The aim is to find the share of Ga replaced by Al for which GaN (P4_2/mnm) has a volume per atom of 10.81 Å³, with a tolerance of 0.05 Å³. Each run is a calculation with r2SCAN in the unnamed plane-wave code. Results can be looked up for the settings 0, 25, 50, 75 and 100 %, but not for any intermediate setting.

We start at 0 %, which gives 11.89 Å³. The first run was made at an extreme setting, and the result was above the target. Only one side of the range is left to try. With 50 % the value is 11.36 Å³. We are closer but not yet there, so the next run goes further, to 75 %, and gives 11.09 Å³. The value moved toward the target, though not far enough. A run further on, at 100 %, gives 10.83 Å³. The result lies within the tolerance, and no further runs are needed.